A screen of crystals that contain nickel by maximum zone-centre phonon frequency without LO shift

The target is a maximum zone-centre phonon frequency without LO shift of 170 cm⁻¹, within 5 cm⁻¹. There are 13 crystals that contain nickel to choose from. Candidates are calculated one by one, using MACE-MPA-0 in MACE. For each candidate, the mean atomic mass is known in advance. It is shown below.

```
candidate	mean atomic mass (u)
NiPd (CsCl type)	83
In3NiAg2Au9 (P3m1)	159
NiHg (CsCl type)	130
Fe4Ni3 (C2/m)	57
HfZn5Ni (P4/mmm)	81
Ni5Pd (C2/m)	67
Al2Ni6BiSb (Pmm2)	74
NiCuAuSn (Pmn2_1)	109
Ni5Pd3Si8 (Pm)	52
LaGaInNi (Cmmm)	96
Ni3Au3Sn2 (Amm2)	126
Al5NiCuPt2 (P3m1)	72
In2Ni3Au (I4mm)	100
```

Earlier results cover crystals that contain nickel. In them, the maximum zone-centre phonon frequency without LO shift is mostly lower where the mean atomic mass is higher. This helps decide which candidate to try.

Start with In2Ni3Au. The calculation gives 204 cm⁻¹.

That is too high. So the next crystal should have a higher mean atomic mass. The choice is NiCuAuSn, with a mean atomic mass of 109 u. It gives 179 cm⁻¹.

The value is too high. The next crystal, Ni3Au3Sn2, has a higher mean atomic mass: 126 u. It gives 168 cm⁻¹.

This crystal meets the target of 170 cm⁻¹. The search is complete.